The aim was to identify which of 12 crystals that contain antimony had an effective electron mass of 0.926 mₑ within 0.030 mₑ. Candidates were calculated one after the other with PBEsol in VASP 6.6.1. Values of the band gap from earlier calculations were available for all candidates and are given below.

| candidate | band gap (eV) |
|---|---|
| BaCa2Sb2 (P-3m1) | 1.09 |
| Al7InSb4As2P2 (Cm) | 0.65 |
| K3NaMg4Sb4 (I4mm) | 1.17 |
| SbO2 (C2/c) | 2.20 |
| Al3In2SbAs4 (R3m) | 0.28 |
| NaLi5Sb2 (P3m1) | 0.57 |
| K2Be2SbAs (P-6m2) | 0.46 |
| NaLiSb2F12 (R-3m) | 4.90 |
| KNaSb2O6 (R3) | 2.71 |
| Al3Ga2Sb4As (Cm) | 0.53 |
| CaMg2SbAs (P-3m1) | 0.89 |
| K4Mg4Sb3As (I4mm) | 1.20 |

Candidates were chosen according to earlier findings for crystals that contain antimony, in which a larger band gap mostly accompanied a larger effective electron mass.

The first candidate was KNaSb2O6, with a calculated effective electron mass of 0.411 mₑ. This result was too low, so a crystal with a larger band gap was taken next: NaLiSb2F12, with 4.90 eV, gave 0.946 mₑ. This crystal was accordingly the one sought, and no further candidates were examined after two runs.